### Biaxial strain in the (001) plane as a means to set the minimum direct gap of La4S5O (Cm)

Using Quantum ESPRESSO with PBE, we search for the biaxial strain in the (001) plane that brings the minimum direct gap of La4S5O (Cm) to 2.429 eV within 0.009 eV. Calculations are available only at -3.6, -2.4, -1.2 and 0 %.

At -1.2 %, the result is 2.378 eV. This is too low, and one run does not show the direction, so a second run follows at -3.6 %. It gives 2.236 eV. The last two results, joined by a straight line, meet the target near -0.3 %. At 0 %, the closest available setting, the value is 2.426 eV. This meets the target of 2.429 eV within tolerance, ending the search after three runs.